Using LDA as run in Elk 10.4.9, calculations are performed for WSe2 (P6_3/mmc) at several values of the biaxial strain in the (0001) plane until its minimum direct gap lies within 0.02 eV of 1.21 eV. Before these calculations, the structures were relaxed with a different method, PBE+D3(BJ). For this question, the available settings are 0, +1, +2 and +3 %. Runs at any setting in between cannot be made.

The search begins at +2 %, where the result is 1.32 eV.

With the value above the target and only one run available, it is not clear in which direction to proceed, so the setting is tried at +1 % as well. This gives 1.43 eV.

The last two runs define a straight line that crosses the target at about +3.0 %. Of the available settings, +3 % is closest, and it yields 1.22 eV.

This is close enough to the target to end the search, which took three runs in total.